Crystals that contain molybdenum: locating a target minimum direct gap

The task is to find a crystal with a minimum direct gap of 0.527 eV, within 0.030 eV, among 11 crystals that contain molybdenum. The minimum direct gap of each candidate is computed separately with LDA in Quantum ESPRESSO 7.5. All structures had been relaxed with PBE+D3(BJ) before these calculations were made.

The candidates and their known mean atomic masses:

| candidate | structure | mean atomic mass (u) |
|---|---|---|
| W3MoSe2S6 | Imm2 | 83.1 |
| MoAsF | R3m | 63.3 |
| MoTeSe | Pmma | 100.8 |
| Mo4TeSeS6 | P3m1 | 65.2 |
| MoS2 | P6_3/mmc | 53.4 |
| W2Mo2TeSe7 | P3m1 | 103.3 |
| Mo2SeS3 | P3m1 | 61.2 |
| WMoS4 | C2/m | 68.0 |
| MoSeS | P6_3mc | 69.0 |
| WMoTe2Se2 | P-6m2 | 115.5 |
| Mo2Te3Se | P3m1 | 108.9 |

Earlier results for crystals that contain molybdenum show that those with a higher mean atomic mass mostly have a smaller minimum direct gap. This guides the choice of the next candidate.

For Mo2Te3Se, the first candidate, the calculation gives 0.900 eV. This result is too high. A crystal with a higher mean atomic mass is tried next. That is WMoTe2Se2, with a mean atomic mass of 115.5 u. It gives 0.537 eV. The result meets the target of 0.527 eV, so this is the crystal that was looked for.